### Finding the biaxial strain in the (11-20) plane that gives Cu (hcp) the wanted density

This memo describes a search for the biaxial strain in the (11-20) plane at which Cu (hcp) has a density of 8.94 g/cm³, within 0.02 g/cm³. Each run is a calculation with PBEsol in VASP 6.6.1. Only the settings 0, +1, +2 and +3 % can be used for the calculations.

The first run, at +2 %, gives 9.07 g/cm³.
The value so far is too high. Since stretching a crystal usually lowers its density, the next run moves to +3 %, which gives 8.94 g/cm³.
With this result inside the tolerance, the search for 8.94 g/cm³ is complete after two runs.